Among 14 crystals that contain aluminium, which one has an elastic constant C44 of 94 GPa, to within 5 GPa? Candidates are calculated one after the other with PET-OMat-S in UPET 0.3.1.

The table below lists the previously calculated volume per atom for each of the candidates.

```
candidate    structure  volume per atom (Å³)
NbAlC2          P4/mmm                10.752
Al2InBAs4         P3m1                22.547
Y2AlN3           P-3m1                12.613
Al3CuAg3Pt        P4mm                15.801
Al3W2           I4/mmm                15.583
AlInAs2         P4/mmm                21.333
AlGa2As2P         P3m1                22.737
AlGa5Sb3As3         R3                26.975
Na2Al2SiGe        P4mm                21.342
ZrHf3Al4N8       P-3m1                10.478
TaAl10Co           R-3                15.493
Al2CoCu3          R-3m                14.864
VAlC2             R-3m                 9.274
La2AlBO6        P4/mmm                10.338
```

In earlier results for crystals that contain aluminium, those with a larger volume per atom have mostly shown a lower elastic constant C44. The search makes use of this relation when selecting candidates. The first candidate is AlInAs2, whose elastic constant C44 comes out as 19 GPa. Being below the target, this result points to a crystal with a smaller volume per atom. Y2AlN3, whose volume per atom is 12.613 Å³, gives 94 GPa. This is the crystal that was sought, and the search concludes here.